Screening crystals that contain bismuth for a specified effective hole mass

Among 10 crystals that contain bismuth, one is sought whose effective hole mass lies within 0.04 mₑ of 0.17 mₑ. Each candidate is calculated in turn with r2SCAN+D4 in VASP. Before these calculations, all structures were relaxed with r2SCAN+D3(BJ). The minimum direct gap of each candidate is known from earlier calculations and is listed below.

```
candidate,structure,minimum direct gap (eV)
Bi2SeO5,Aem2,3.3
BiSb3Te5Se,Cm,0.3
BiBrO,Pnma,3.3
Bi3SbTe4S2,Cm,0.6
Bi4Te3O3,R3m,1.0
BiSBr,Pnma,2.4
Bi3SbTe6,Cm,0.6
BiSbTeSe2,R3m,0.8
AgBiPCl,R3m,1.5
BiSeBr,Pnma,2.0
```

For crystals that contain bismuth, previous results show that the effective hole mass is mostly larger where the minimum direct gap is larger. The next candidate is chosen with this in mind.

First to be calculated is AgBiPCl, with 0.52 mₑ.

This is too high, so a crystal with a smaller minimum direct gap is taken next: BiSbTeSe2, with 0.8 eV. It gives 0.31 mₑ.

Linear estimate from the last two results: a minimum direct gap of about 0.3 eV. The closest candidate left is BiSb3Te5Se, at 0.3 eV, which gives 0.11 mₑ.

Below target. Next: Bi3SbTe4S2, larger minimum direct gap (0.6 eV). Result: 0.19 mₑ.

The crystal sought has thus been found, and the search is complete.